Band gap among crystals of space group P3m1

We look for a band gap of 0.337 eV, within 0.050 eV, among 9 crystals of space group P3m1. Each candidate gets its own PBE calculation in Quantum ESPRESSO. The geometries used here were relaxed with LDA first. The table lists the mean atomic mass of each candidate, which is already known:

\begin{tabular}{lr}
\hline
candidate & mean atomic mass (u) \\
\hline
ScAlInN3 & 38.1 \\
HfNbN2 & 74.9 \\
ZrNbN2 & 53.0 \\
InAlN2 & 42.5 \\
Ga2AsP & 61.3 \\
Ga5InAs3P3 & 65.1 \\
ZrHfTaN3 & 82.1 \\
TiNbN2 & 42.2 \\
ScAlGaN3 & 30.6 \\
\hline
\end{tabular}

Earlier results for crystals of space group P3m1 show that a higher mean atomic mass mostly goes with a smaller band gap. This guides the choice among these candidates. For the first candidate, Ga2AsP, the band gap is 1.175 eV. Too high. Next comes ZrHfTaN3, whose mean atomic mass is higher at 82.1 u. Its result is 0.000 eV. A straight line through the last two results puts the target at a mean atomic mass of about 76.1 u. Of the remaining candidates, HfNbN2 comes nearest, at 74.9 u. It gives 0.000 eV. Too low. Next comes Ga5InAs3P3, whose mean atomic mass is lower at 65.1 u. Its result is 0.328 eV. Its result meets the target of 0.337 eV. This crystal is the answer.